### Finding a target work function among films with (010) faces that contain germanium

Which of 12 films with (010) faces that contain germanium has a work function of 3.818 eV, within 0.060 eV? The work function is calculated for one candidate at a time with PBE in GPAW. Earlier calculations give the mean nearest-neighbour distance of each candidate. They are listed below.

```
candidate      crystal structure    film  mean nearest-neighbour distance (Å)
W3Si5Ge(010)                Imm2  14.6 Å                                 2.59
Zr2SiGe(010)              P2_1/m   3.9 Å                                 2.63
Ca2GeSn(010)                Amm2   9.4 Å                                 2.92
NiRuGe2(010)              Pmn2_1  17.0 Å                                 2.42
YGe(010)                    Cmcm  10.8 Å                                 2.86
TiTaGe2(010)                Amm2   6.1 Å                                 2.63
TiPtSiGe(010)             Pmc2_1  19.6 Å                                 2.51
PtGe(010)                   Pnma   7.5 Å                                 2.49
Pd2SiGe(010)              Pmc2_1   6.3 Å                                 2.44
CoNiGe2(010)              Pmc2_1  11.9 Å                                 2.33
MoGeO4(010)                 Cmmm   6.7 Å                                 1.89
MoGe2(010)                  Pnma   5.2 Å                                 2.53
```

For films with (010) faces that contain germanium, the work function mostly falls as the mean nearest-neighbour distance rises. Earlier results show this. The choice of the next candidate follows it.

The search starts with YGe(010). The result is 2.570 eV. Too low. NiRuGe2(010) is chosen next for its smaller mean nearest-neighbour distance of 2.42 Å. The result is 4.492 eV. A straight line through the last two results puts the target at a mean nearest-neighbour distance of about 2.57 Å. Of the candidates left, W3Si5Ge(010) comes nearest, with 2.59 Å. It gives 4.892 eV. The result for W3Si5Ge(010) moved away from the target, against the rule of thumb. The mean nearest-neighbour distance is not all that counts. Since the value is too high, Zr2SiGe(010) is calculated next for its larger mean nearest-neighbour distance of 2.63 Å. The result is 3.878 eV. The search ends with this crystal, after four runs. Its result is within the tolerance.